Aim of this experiment: find the share of Ga replaced by In that brings the lattice parameter a of Al2Ga2AsP3 (Amm2) to 4.057 Å (tolerance 0.005 Å). Method: GFN1-xTB, as implemented in tblite. Each run must use one of the settings 0, 25, 50 and 75 %. Other settings are not available.

At 50 %, the first calculation gives 4.024 Å.
That is too low. With one run we cannot tell which way to go, so a second run is made at 0 %. It gives 3.969 Å.
Drawing a straight line through the last two results, we expect the target near 80 %. The closest setting we can use is 75 %. It gives 4.059 Å.
With this, the target of 4.057 Å is met within the tolerance, and the search stops.